## Finding a target minimum direct gap among crystals of three elements

Among 10 crystals of three elements, I searched for the one whose minimum direct gap is 10.01 eV, with a tolerance of 0.30 eV. I calculated the minimum direct gap for each candidate in turn using G0W0@PBE in VASP. The atomic positions and cell shapes come from a relaxation that I had done before with PBE. Before calculating anything, I listed the known mean atomic mass of every candidate.

\begin{tabular}{lr}
\hline
candidate & mean atomic mass (u) \\
\hline
ZnSnO3 (R32) & 46 \\
GaAl3N4 (P3m1) & 26 \\
H4NF (P6\_3mc) & 6 \\
KNbO3 (P4mm) & 36 \\
Si2Ge3Sn (I-4m2) & 65 \\
ScAlN2 (P-4m2) & 25 \\
Sc2SO2 (I4/mmm) & 31 \\
KAsF6 (R-3) & 29 \\
KAlF4 (I-4m2) & 24 \\
B2PN (P3m1) & 17 \\
\hline
\end{tabular}

My choice was guided by a trend in earlier results for crystals of three elements: those with a higher mean atomic mass mostly have a smaller minimum direct gap.

1. I started with Sc2SO2, which gave 3.84 eV.
2. The value was too low. I therefore picked H4NF, with a lower mean atomic mass of 6 u, and got 9.81 eV.

So this is the crystal I was searching for, and I stopped at this point.